The band gap of Ga3In9TeSe6S5 (P31m) was to be brought to 0.93 eV, within 0.03 eV, by choice of the biaxial strain in the (0001) plane. The runs used PBEsol+D3(BJ) in SIESTA 5.4.2. The crystal structures had been relaxed with PBE+D3(BJ) beforehand. The set of settings was fixed in advance at -3, -2, -1 and 0 %, so runs could be made at these values only.

The run at 0 % came first and gave 0.54 eV.

After the first run at an extreme setting gave a value that was too low, the search was limited to settings on one side. The result for -2 % was 0.94 eV.

The value lay within the tolerance, which ended the search.

By interpolation, 0.93 eV itself corresponded to about -1.95 %.